**Target ionisation energy in films with (100) faces**

The question is which of 11 films with (100) faces has an ionisation energy of 4.9 eV, within 0.1 eV. The ionisation energy is calculated with PBEsol in VASP, one candidate after the other.

Earlier calculations give the band gap of every candidate. The values are listed below.

| candidate | crystal structure | film | band gap (eV) |
|---|---|---|---|
| HfSiO4(100) | P4/nbm | 10.1 Å | 3.93 |
| Al3In2As5(100) | I-4m2 | 8.3 Å | 0.96 |
| AlIn2Cu3O6(100) | C2/m | 21.1 Å | 0.18 |
| Al2GaAs2P(100) | Imm2 | 7.9 Å | 1.04 |
| MgCd4Se4S(100) | Imm2 | 6.4 Å | 1.50 |
| BaLa2Cl8(100) | C2/m | 8.4 Å | 4.06 |
| Sc3Al2N5(100) | C2/m | 13.3 Å | 0.31 |
| LiSiNO(100) | Pca2_1 | 10.4 Å | 3.59 |
| Al4GaSb5(100) | Imm2 | 4.4 Å | 1.30 |
| Cd3Hg2Te5(100) | I-4m2 | 6.9 Å | 1.04 |
| Ga2AsN(100) | Pmn2_1 | 5.4 Å | 0.92 |

The search relies on a rule for films with (100) faces. From earlier results, those with a larger band gap mostly show a higher ionisation energy. The first candidate is MgCd4Se4S(100). Its ionisation energy comes out as 5.6 eV. Too high. We pick a candidate with a smaller band gap, Sc3Al2N5(100) (0.31 eV). The result is 4.9 eV. This crystal is the match. The search took two runs.